**Selection from crystals of space group Pm-3 by bulk modulus**

Candidates: 12 crystals of space group Pm-3. Target: a bulk modulus of 164.2 GPa, within 3.0 GPa. Method SevenNet-0, code SevenNet, one candidate per run. The table lists the formation energy of every candidate, taken from earlier calculations.

| candidate | formation energy (eV/atom) |
|---|---|
| Nb6GaPt | -0.292 |
| V6SiSn | -0.245 |
| V6SnSb | -0.103 |
| Zr6ZnCu | -0.055 |
| Nb6GaPb | -0.045 |
| AlPtMo6 | -0.265 |
| Zr6ZnCo | -0.023 |
| V6GeSn | -0.195 |
| Zr6ZnPd | -0.190 |
| V6SnPb | 0.110 |
| V6AlSn | -0.098 |
| Nb6BiSb | -0.070 |

For crystals of space group Pm-3, previous results link a higher formation energy to a lower bulk modulus in most cases, which informs the next choice.

Starting with AlPtMo6 gives a bulk modulus of 256.1 GPa. This is too high, so the next candidate has a higher formation energy: Zr6ZnCo, with -0.023 eV/atom. It gives 86.8 GPa. From the last two points, a linear estimate points to a formation energy of roughly -0.134 eV/atom. V6SnSb, with -0.103 eV/atom, is the nearest candidate left. Its result is 151.0 GPa. This is too low, so the next candidate has a lower formation energy: Zr6ZnPd, with -0.190 eV/atom. It gives 98.3 GPa. The result for Zr6ZnPd moved away from the target, against the rule of thumb. Formation energy alone does not decide the outcome. The search continues. Since the value is below the target, a candidate with a lower formation energy follows: V6SiSn, at -0.245 eV/atom. Result: 164.9 GPa. This is the crystal that was looked for, after five runs.